Selection of a crystal by maximum zone-centre phonon frequency without LO shift from crystals that contain vanadium

Which of 8 crystals that contain vanadium has a maximum zone-centre phonon frequency without LO shift of 308.7 cm⁻¹ within 30.0 cm⁻¹ is determined by PBEsol calculations in CP2K, one candidate at a time.

The table lists the volume per atom of the candidates, taken from earlier calculations.

```
candidate     structure  volume per atom (Å³)
LuScV2O8          I-4m2                12.175
VFeP       half-Heusler                12.387
VNiAs      half-Heusler                14.395
VSi           rock salt                14.239
NbV                Cmmm                15.459
VS            NiAs type                12.822
VAl             WC type                14.181
V2SiS2N2          P-6m2                11.471
```

For crystals that contain vanadium, earlier results show that a larger volume per atom mostly goes with a lower maximum zone-centre phonon frequency without LO shift, and the choice of candidates follows this.

First, VSi is calculated: 414.2 cm⁻¹. Too high, so we move to a larger volume per atom: NbV, with 15.459 Å³, gives 227.8 cm⁻¹. Linear estimation from the last two results suggests a volume per atom near 14.930 Å³. Among the remaining crystals, VNiAs with 14.395 Å³ is closest and gives 255.1 cm⁻¹. Of the values computed in three runs, the one for VNiAs (255.1 cm⁻¹) came closest. By those results and the search rule, the wanted crystal should have a volume per atom between 14.239 Å³ and 14.395 Å³. No untried candidate falls there, so the search ends without a result.